# Search for the biaxial strain in its plane that gives GeSnSe2 (single layer) a target band gap

The question is at which biaxial strain in its plane the band gap of GeSnSe2 (single layer) reaches 1.0 eV, within 0.1 eV. Calculations with r2SCAN+rVV10 in VASP 6.6.1 answer it. Only the settings 0, +1.5, +3 and +4.5 % are available for runs.

The first setting is +4.5 %. It yields 1.5 eV. Step one took the extreme setting. The value came out too high. This leaves settings on a single side. +1.5 % is chosen next. The result is 1.3 eV. The direction was right. The step was too short. A run at 0 % follows and gives 1.0 eV. This matches the target of 1.0 eV closely enough. The search ends.